Finding a given maximum atomic spin moment within crystals that contain gold

Target: a maximum atomic spin moment of 1.8 μB, within 0.1 μB. Candidates: 12 crystals that contain gold. Method: PBEsol in VASP, one candidate per run. Structures come from a prior relaxation with PBE.

From earlier calculations, the candidates have the following densities of states near the Fermi level:

```
candidate    structure  DOS within 0.2 eV of the Fermi level (states/eV per atom)
CoAuPb4           I422                                                        0.8
CoAu            P4/mmm                                                        1.3
Co2Au3            R-3m                                                        1.2
Fe2Co2Au3Pt       P4mm                                                        0.6
Ni2Au             C2/m                                                        1.6
CrAu4             I4/m                                                        0.5
ZrInFeAu          P4mm                                                        0.6
FeNi4Au2          R-3m                                                        1.5
ZrMnInAu          P4mm                                                        0.8
Mn4Zn3Au        P4/mmm                                                        0.6
Ni2AuIr           Pmmm                                                        1.5
Mn2CoAuSb2         R3m                                                        0.3
```

In earlier results for crystals that contain gold, those with a higher density of states near the Fermi level mostly have a smaller maximum atomic spin moment. The choice of candidate follows this trend.

1. The first candidate is CrAu4, with a maximum atomic spin moment of 3.6 μB.
2. This is too high, so the next candidate has a higher density of states near the Fermi level: Co2Au3, at 1.2 states/eV per atom. It gives 1.9 μB.

After two runs, Co2Au3 gives 1.9 μB, meeting the target.